### A crystal with a target longitudinal speed of sound among crystals that contain silicon

To find which of 13 crystals that contain silicon reaches a longitudinal speed of sound of 7.1 km/s (within 0.2 km/s), I ran PET-OMAD-S in UPET on one candidate after another. Here are the candidates with their known mean atomic mass:

```
candidate,structure,mean atomic mass (u)
Zn4Si3GeN8,P-4,33.2
TiCoSi,Pnma,45.0
Hf2Si,I4/mcm,128.4
TiSi2C3,I-4m2,23.3
LaCo2Si2,I4/mmm,62.6
SiGe5Pb4,Imm2,122.0
TiSi,Pnma,38.0
ZrTi3Si4,Pm,43.4
ZrHfSi4,F222,63.7
MoSi3C4,P3m1,28.5
HfWSi,Ima2,130.1
TaSi2C3,I-4m2,45.5
RuWSi,half-Heusler,104.3
```

I chose the next candidate using a trend from earlier results: for crystals that contain silicon, a higher mean atomic mass mostly means a lower longitudinal speed of sound.

I began with Zn4Si3GeN8. Its longitudinal speed of sound comes out at 8.1 km/s. With the value too high, the next candidate is LaCo2Si2, with a higher mean atomic mass (62.6 u). It yields 5.9 km/s. The straight line through the last two points hits the target around a mean atomic mass of 46.6 u. TaSi2C3 is closest among the rest, with 45.5 u, and gives 7.0 km/s. So this is the crystal I was looking for.